Question: at which biaxial strain in the (11-20) plane does the maximum zone-centre phonon frequency without LO shift of ZnTe (wurtzite) reach 174.68 cm⁻¹, within 0.40 cm⁻¹? I answer it with r2SCAN calculations in the unnamed code. My calculations are restricted to 0, +1, +2 and +3 %, so the answer has to come from those runs.

I start at 0 %, which gives 177.26 cm⁻¹. The first run already sat at an end of the available settings and gave a value that is too high. Only one direction is left to try. I took +1 %, which gives 174.56 cm⁻¹. The result matches the target of 174.68 cm⁻¹ closely enough, so I end the search. From interpolation between the runs, 174.68 cm⁻¹ itself would fall at about +0.96 %.